For AlBAsN (P-6m2), we want a lattice parameter c of 6.734 Å (within 0.006 Å) and ask which share of As replaced by Sb gives it. Calculations with PBE+D3(BJ) in VASP were used to find out. Our choice was restricted to the settings we could actually run, which were 0, 25, 50, 75 and 100 %.

We started at 0 % and got 6.615 Å.

The value from the first run, at the extreme setting, was too low. With only one direction left to go, we moved on to 25 %. This run gave 6.656 Å.

From a straight line through the last two runs we expect the target at about 73 %. The nearest setting is 75 %, giving 6.723 Å.

We moved in the right direction, just not far enough. Going on to 100 % gives 6.752 Å.

The target of 6.734 Å lies between the results for 75 % and 100 %, which are neighbouring settings, but neither result is within the tolerance. The closest one is 75 % with 6.723 Å. A straight line between the two results would reach the target at about 84 %.